Strain along [110] under uniaxial stress and the volume per atom of Ag (fcc)

The target was a volume per atom of 16.71 Å³, within 0.01 Å³, for Ag (fcc), to be reached by choosing the strain along [110] under uniaxial stress. The calculations were done with PBEsol in SIESTA. Only -3, -1.5, 0, +1.5 and +3 % were available as settings for the runs.

A first run was made at 0 %, giving 16.88 Å³. At this point the result was too high. It is known that stretching a crystal usually gives it more volume, so the search moved to -3 %. This gave 16.71 Å³. The result matched the target of 16.71 Å³ within the tolerance, and no further runs were made.